Among 9 crystals that contain manganese, one with a transverse speed of sound of 3.245 km/s, within 0.030 km/s, was sought. The transverse speed of sound was calculated for one candidate at a time with UPET at the PET-OMat-S level.

The mean atomic mass was available for every candidate in advance and is tabulated below.

| candidate | structure | mean atomic mass (u) |
|---|---|---|
| CaMnF6 | Fm-3m | 26 |
| Mn3Ni3Ge2 | Amm2 | 61 |
| MnFeCo3Ni3 | P-4m2 | 58 |
| MnAlInCo | Imma | 64 |
| MnAs2O6 | P-31m | 33 |
| Mn3Fe3Si2 | P-6m2 | 49 |
| Ba2MnTeO6 | Fm-3m | 55 |
| MnNiPt | P3m1 | 103 |
| MnNi6Sn | Fm-3m | 66 |

Since, for crystals that contain manganese, a higher mean atomic mass has mostly been accompanied by a lower transverse speed of sound in earlier results, candidates are chosen with this in view.

1. The search was started with Mn3Ni3Ge2. Its transverse speed of sound was found to be 2.657 km/s.
2. Since the last result was too low, a candidate with a lower mean atomic mass was taken. For CaMnF6 (26 u), 3.238 km/s was obtained.

This crystal is therefore the one that was sought, and the search is ended.